Which of the 14 films that contain oxygen reaches an electron affinity of 6.03 eV, within 0.10 eV? To answer this, PBE calculations in CP2K 2026.2 are run for one candidate at a time. Relaxation of the crystal structures had been done beforehand with PBEsol.

For each candidate, the band gap is already known from earlier calculations:

| candidate | crystal structure | film | band gap (eV) |
|---|---|---|---|
| HfSnO4(010) | P2_1/c | 4.8 Å | 2.407 |
| Mg2CdO3(010) | Immm | 4.4 Å | 1.801 |
| Zn2SO(010) | Cm | 5.2 Å | 2.237 |
| La2SeO2(11-20) | P-3m1 | 4.0 Å | 2.491 |
| ScTaO4(100) | Cmmm | 10.0 Å | 0.221 |
| CaLi2GeO4(100) | I-42m | 12.8 Å | 3.588 |
| YTaO4(010) | P2/c | 10.8 Å | 4.168 |
| Na2TaNbO6(11-20) | R-3 | 11.0 Å | 2.808 |
| In2O3(0001) | R-3c | 4.8 Å | 1.250 |
| NaGeNO(100) | Pca2_1 | 11.2 Å | 2.291 |
| TaCrO4(110) | I4_1md | 7.0 Å | 1.043 |
| Bi2Se2O(100) | P4/nmm | 8.1 Å | 0.783 |
| BaCO3(100) | C2/m | 6.7 Å | 3.923 |
| ScAlMgO4(11-20) | R3m | 6.5 Å | 3.728 |

Among films that contain oxygen, a larger band gap has mostly gone with a smaller electron affinity in earlier results. The choice of candidates follows this trend.

The search opens with HfSnO4(010), which gives 5.31 eV. This is too low, so a crystal with a smaller band gap is next: Mg2CdO3(010), with 1.801 eV. It gives 3.20 eV. Contrary to expectation, the value for Mg2CdO3(010) is further from the target, showing that the band gap is not the only factor. The search continues from here. Since the result is below the target, the next candidate has a smaller band gap. The choice is ScTaO4(100) (0.221 eV), which gives 6.06 eV. That value lies close enough to 6.03 eV, and this crystal ends the search after three runs.